Search over biaxial strain in the (001) plane for Sc3Al3Ga2P8 (Cmm2). Target band gap: 0.72 eV ± 0.01 eV. Method PBEsol, program VASP. Runs are possible only at -1.6, -0.8, 0, +0.8 and +1.6 %.

The first calculation, at 0 %, returns 0.77 eV. The value is above target. To find the direction, a second run at -0.8 % gives 0.72 eV. The target is met within tolerance after two runs. No further runs.